At which pressure does the lattice parameter c of AlInSbAs (R3m) come to 21.3011 Å, within 0.0100 Å? I used PBE calculations in GPAW to find out. The answer has to come from runs at 0, 0.5, 1 and 2 GPa, as I cannot run at any other setting.

The first run, at 2 GPa, gives 21.1028 Å. So far the value is too low. Since pressure usually shortens the lattice parameters, I moved to 0.5 GPa, which gives 21.2947 Å. With this result the search is finished, after two runs in total.